Which biaxial strain in its plane gives HfMoS4 (single layer) the wanted mean nearest-neighbour distance

Finding the biaxial strain in its plane at which the mean nearest-neighbour distance of HfMoS4 (single layer) is 2.473 Å, within 0.001 Å, took several PBE+SOC calculations in SIESTA 5.4.2, which I describe below. Bear in mind that the calculations can be set up at 0, +0.75, +1.5 and +2.25 % and at no other settings.

At 0 %, the first calculation came out at 2.468 Å.

The value so far was too low, and since stretching a crystal usually moves its atoms apart, the next setting had to lie on the side that corrects this. I chose +0.75 %, which gave 2.473 Å.

Since this lies within the tolerance, the search was complete after two runs.